### Log: screening crystals that contain manganese by formation energy

Goal: among 11 crystals that contain manganese, one with a formation energy of −0.5900 eV/atom, within 0.0600 eV/atom. I run PBEsol in VASP 6.6.1 on the candidates one after the other. The table below gives the mean atomic mass of each candidate, which I already had.

```
candidate   structure  mean atomic mass (u)
MnBe2Co       Heusler                  33.0
Mn2B           I4/mcm                  40.2
MnAg2GeS4       I-42m                  58.9
Mn2Ni5Pt       P4/mmm                  74.8
VMn3Ag2O8        R-3m                  40.0
MnCoNi6          R-3m                  58.3
LiMnSnO4       Pmc2_1                  34.9
MnFe2Pd3         Pmmm                  81.0
MnNi6Pt         Fm-3m                  75.3
Mn2Al2SiGe       P4mm                  44.1
MnMoB2          I-4m2                  43.1
```

Previous results for crystals that contain manganese link a higher mean atomic mass with a higher formation energy in most cases, and I choose the next candidate with that in mind.

1. I started with VMn3Ag2O8 and got −1.4668 eV/atom.
2. Too low. I moved to MnAg2GeS4, whose mean atomic mass is higher (58.9 u), and got −0.1557 eV/atom.
3. The linear estimate from the last two results is a mean atomic mass of about 52.6 u. The closest remaining candidate is MnCoNi6, at 58.3 u, which gives 0.0780 eV/atom.
4. I expected MnCoNi6 to come closer, but it moved away. The mean atomic mass does not tell the whole story. To bring the value down I chose MnMoB2, whose mean atomic mass of 43.1 u is lower. Its result is −0.5499 eV/atom.

This is within tolerance, so the search ends here after four runs.